Adjusting the thickness of a film with (110) faces to set the work function of TaVC2 (P4/mmm)

For TaVC2 (P4/mmm), the question is which thickness of a film with (110) faces brings the work function to 3.847 eV, within 0.010 eV. Runs with PW91 in GPAW 26.7.0 settle it. The geometry of each crystal comes from an earlier relaxation with PBEsol, which is a different method from the one used here. We are restricted to the settings 4.3, 6.5, 8.6 and 10.8 Å, since these are the only ones for which calculations can be run.

At 6.5 Å, the starting point, the result is 3.789 eV. Too low, then. To learn which way the value moves, a second run is made at 10.8 Å, yielding 3.908 eV. With the target between the values at 6.5 Å and 10.8 Å, the next step is 8.6 Å, lying between these two. It yields 3.841 eV. This is close enough to the target, and no further run is needed.

It is useful to see the whole sequence at once, and the table below gives each run in the order in which it was made.

```
thickness (Å),work function (eV)
6.5,3.789
10.8,3.908
8.6,3.841
```